It is to be determined at which strain along [0001] under uniaxial stress a density of 11.29 g/cm³ ± 0.01 g/cm³ is obtained for VWCN (R3m). PBEsol calculations are run in GPAW 26.7.0 for this. Runs can be performed at the following settings only: -2, -1, 0, +1 and +2 %.

The search is started at +1 %, where 11.17 g/cm³ results. Because stretching a crystal usually lowers its density, a value that is too low indicates on which side the next setting should lie. The setting -1 % was taken and yielded 11.29 g/cm³. The target of 11.29 g/cm³ is reached within the tolerance. No further settings were tried.